Setting the thickness of a film with (11-20) faces to reach a chosen density of states near the Fermi level in TiTaCN (R3m)

The task is to set the thickness of a film with (11-20) faces so that the density of states near the Fermi level of TiTaCN (R3m) is 0.37 states/eV per atom, give or take 0.01 states/eV per atom. We use r2SCAN calculations in the unnamed code. The runs are limited to 4.6, 6.1, 7.7 and 9.2 Å.

At 6.1 Å, the first run gives 0.41 states/eV per atom. This is too high. One run does not show which way to go. So we make a second run at 4.6 Å. It gives 0.45 states/eV per atom. That step was in the wrong direction. The next run is at 7.7 Å, on the opposite side. The result is 0.38 states/eV per atom. That is close enough to the target of 0.37 states/eV per atom. The search stops here.